Which of 14 point defects in crystals that contain nitrogen comes to a change in volume per atom of 0.4 %, within 0.1 %, was determined through successive PBEsol calculations in the unnamed plane-wave code, one candidate per run. Earlier calculations give the distance to the site's neighbours for each candidate, as shown below.

```
candidate,crystal structure,defect,mean distance to neighbours (Å)
Ti7C3N4,R3m,8.33% S,2.342
HfN,rock salt,"Cl-doped, cell of 54 atoms",2.478
ZrHfN2,P4/mmm,"F-doped, +1% biaxial strain in the (001) plane, cell of 32 atoms",2.463
Sc2GaIn2N5,R3m,"C-doped, cell of 40 atoms",2.262
AlGa3P2N2,Cm,"C-doped, cell of 32 atoms",1.984
TaNbN2,P-6m2,"V-doped, cell of 36 atoms",2.154
ZrTaNb2N4,P3m1,"V-doped, cell of 32 atoms",2.155
HfTi2N3,P-3m1,"C-doped, cell of 24 atoms",2.103
Al2GaB2N5,R3m,"Ge-doped, cell of 40 atoms",1.844
Ti3CN2,Immm,"Mn-doped, cell of 30 atoms",2.091
AlGa3In2N6,P3m1,"Pb-doped, cell of 48 atoms",2.189
MoN,P6_3/mmc,6.25% Na,2.236
AlGa7N8,P3m1,3.57% Mg,2.028
Hf8CN4,R-3m,"O-doped, cell of 26 atoms",2.260
```

Among point defects in crystals that contain nitrogen, a larger distance to the site's neighbours has in earlier results mostly gone with a larger change in volume per atom, which served as a guide in choosing the next candidate.

The search begins with C-doped AlGa3P2N2, which gives 0.1 %. As the value is below the target, AlGa7N8 with 3.57% Mg is chosen next for its larger distance to the site's neighbours of 2.028 Å, and it gives 0.4 %. This crystal is therefore the one that was sought, and the search ended there.